Search over biaxial strain in the (001) plane for a set volume per atom in MgO (rock salt)

The aim is to find the biaxial strain in the (001) plane at which the volume per atom of MgO (rock salt) reaches 9.59 Å³, to within 0.02 Å³. Calculations with PET-OMAD-S in UPET are used for this. Only the following settings can be calculated: -1.6, -0.8, 0, +0.8 and +1.6 %.

The first run, at 0 %, gives 9.38 Å³. +1.6 % is chosen next because the value is too low and stretching a crystal usually gives it more volume. It gives 9.59 Å³. The result is close enough to the target, and no further runs are needed.